Here the question is which crystal among 14 crystals of space group P2_1/m reaches a formation energy of −1.6244 eV/atom, within 0.0800 eV/atom. We calculate the formation energy candidate by candidate with MACE-MPA-0 in MACE 0.3.16. The following table shows the mean nearest-neighbour distance for each candidate, as obtained in earlier calculations.

| candidate | mean nearest-neighbour distance (Å) |
|---|---|
| Al6S7 | 2.4043 |
| CdSn2Te2Se | 3.0431 |
| ZrTiSi2 | 2.5303 |
| Na2SiSnCO7 | 1.6652 |
| HfSi2N4 | 1.7818 |
| Na2SnSbCO7 | 1.8182 |
| NiCuAgSn | 2.6136 |
| Ta3NbC2 | 2.1897 |
| YHO2 | 1.6306 |
| NaLiSb2Se4 | 2.7445 |
| Zr2CoP | 2.5008 |
| Mo2SbS2 | 2.4719 |
| HfTiSi2 | 2.5151 |
| CoCuAg | 2.5244 |

Earlier results for crystals of space group P2_1/m show that those with a larger mean nearest-neighbour distance mostly have a higher formation energy, and we use this to guide the choice of candidates.

The calculation for HfTiSi2, our first candidate, yields −0.7723 eV/atom.

Too high. A crystal with a smaller mean nearest-neighbour distance should bring us closer, so we try Ta3NbC2 with 2.1897 Å, which gives −0.6113 eV/atom.

Against our expectation, the result for Ta3NbC2 moved away from the target, a reminder that the mean nearest-neighbour distance is only a rough guide. The search continues. Because the value is above the target, we look for a smaller mean nearest-neighbour distance and take YHO2 (1.6306 Å). Its result is −2.7971 eV/atom.

A straight line through the last two results puts the target at a mean nearest-neighbour distance of about 1.9306 Å. Of the candidates left, Na2SnSbCO7 is closest, at 1.8182 Å. It gives −1.6740 eV/atom.

This matches the target of −1.6244 eV/atom, so the search stops after four runs.